# K3Sb (P6_3/mmc): lattice parameter c as controlled by pressure

The question addressed here is what pressure gives K3Sb (P6_3/mmc) a lattice parameter c of 9.990 Å, to within 0.040 Å. Each step is a calculation with PET-OMAD-S, carried out in UPET. The available settings are limited to 0, 1.5, 3 and 4.5 GPa.

Run 1 is at 0 GPa and gives 10.653 Å.

The value so far is too high. Since pressure usually shortens the lattice parameters, the next run used 1.5 GPa, which gave 10.267 Å.

Drawing a straight line through the last two results puts the target near 2.6 GPa. At 3 GPa, the nearest setting available, the value is 9.994 Å.

This meets the target within the tolerance, and the search finished after three runs.